We want the strain along [100] under uniaxial stress at which CrPb2O5 (C2/m) has a volume per atom of 15.976 Å³, within 0.007 Å³. The calculations for this are done with PBEsol in Quantum ESPRESSO. One practical point before we go on: calculations can be done only at -0.8, 0, +0.8 and +1.6 %.

The first run, at +0.8 %, gives 16.018 Å³.

So far the value is too high. Here some physics helps: stretching a crystal usually gives it more volume. Following that, we try 0 % and get 15.972 Å³.

This falls within the tolerance, so the search is finished.